For TaNbP2 (P-6m2), the pressure is varied until the lattice parameter a comes to 3.299 Å within 0.005 Å. Runs use CP2K 2026.2 with PBE. Runs are possible only at 0, 4, 8 and 16 GPa.

At 8 GPa, the first calculation gives 3.275 Å. So far the value is too low. Given that pressure usually shortens the lattice parameters, 0 GPa is run next and produces 3.330 Å. From a straight line through the last two results, the target lies near 4.5 GPa. At 4 GPa, the closest available setting, the result is 3.301 Å. That is close enough to 3.299 Å, and no further runs are made.